Among 11 crystals that contain rubidium, one is sought whose maximum zone-centre phonon frequency without LO shift equals 174 cm⁻¹ to within 40 cm⁻¹. Calculations with PBEsol in VASP 6.6.1 are made for a single candidate at a time.

The mean nearest-neighbour distance of each candidate is known from earlier calculations and is listed below.

```
candidate         structure  mean nearest-neighbour distance (Å)
RbSr2AsI2             P-6m2                               3.3192
RbLiO                P4/nmm                               2.2858
RbMgBO3            P6_3/mmc                               1.7462
Rb3BrCl2              P-3m1                               3.3045
RbNaS                P4/nmm                               2.9792
RbYF4                  R-3m                               2.3085
Rb2MoO4              spinel                               2.0832
CsRbMnH6              F-43m                               1.9685
RbAgF3     cubic perovskite                               2.3458
Rb4TiSe4              P-43m                               2.8458
Rb2NbCl6              Fm-3m                               2.6473
```

The choice is guided by earlier results for crystals that contain rubidium, in which a larger mean nearest-neighbour distance usually accompanies a lower maximum zone-centre phonon frequency without LO shift.

First to be calculated is Rb2NbCl6, with a maximum zone-centre phonon frequency without LO shift of 333 cm⁻¹.

Since the result is above the target, Rb4TiSe4 is chosen next for its larger mean nearest-neighbour distance of 2.8458 Å. Its result is 330 cm⁻¹.

With the value above the target, a candidate with a larger mean nearest-neighbour distance is needed, and Rb3BrCl2 (3.3045 Å) gives 146 cm⁻¹.

That matches the target of 174 cm⁻¹ to within tolerance, so this crystal is the one sought, found after three runs.